Goal: the strain along [0001] under uniaxial stress at which the density of GdGa3O6 (R3) reaches 6.749 g/cm³, within 0.010 g/cm³. Calculations use PET-OMat-S in UPET 0.3.1. The available settings are -2.4, -1.2, 0, +1.2 and +2.4 %. No others can be run.

At 0 %, the first calculation gives 6.849 g/cm³.

Stretching a crystal usually lowers its density. The value so far is too high. So +1.2 % is tried next. It gives 6.798 g/cm³.

The last two points on a straight line give about +2.4 % for the target. The run goes to +2.4 %, the nearest option, and gives 6.749 g/cm³.

The value is within the tolerance. The target was 6.749 g/cm³. Runs made: three runs.